Target electron affinity in films with (0001) faces that contain oxygen

The target is an electron affinity of 4.5 eV, within 0.1 eV. The candidates are 11 films with (0001) faces that contain oxygen. They are calculated one after the other with r2SCAN in VASP. All structures come from an earlier relaxation with PBEsol.

The table lists the band gap of each candidate from earlier calculations.

| candidate | crystal structure | film | band gap (eV) |
|---|---|---|---|
| Gd2O3(0001) | P-3m1 | 11.7 Å | 4.163 |
| In2O3(0001) | R-3c | 14.6 Å | 1.782 |
| Lu2O3(0001) | P-3m1 | 5.6 Å | 4.427 |
| La2O3(0001) | P-3m1 | 18.1 Å | 4.374 |
| Rh2O3(0001) | R-3c | 6.9 Å | 0.544 |
| Bi2O3(0001) | R-3c | 4.6 Å | 2.230 |
| MgGeO3(0001) | R-3 | 18.3 Å | 4.536 |
| Al3InO6(0001) | – | 9 Å, In at the surface | 2.518 |
| SiO2(0001) | P3_121 | 5.4 Å | 4.145 |
| Y2O3(0001) | P-3m1 | 5.8 Å | 4.588 |
| Al2O3(0001) | R-3c | 10.9 Å | 5.632 |

We rely on a trend seen in films with (0001) faces that contain oxygen. There, the electron affinity is mostly smaller when the band gap is larger. The trend applies only to films with (0001) faces that contain oxygen.

The first candidate is Bi2O3(0001). Its electron affinity comes out at 2.5 eV. The value falls short. A smaller band gap should help, so Rh2O3(0001) (0.544 eV) is next. It gives 4.5 eV. Its result meets the target of 4.5 eV. This crystal is the answer.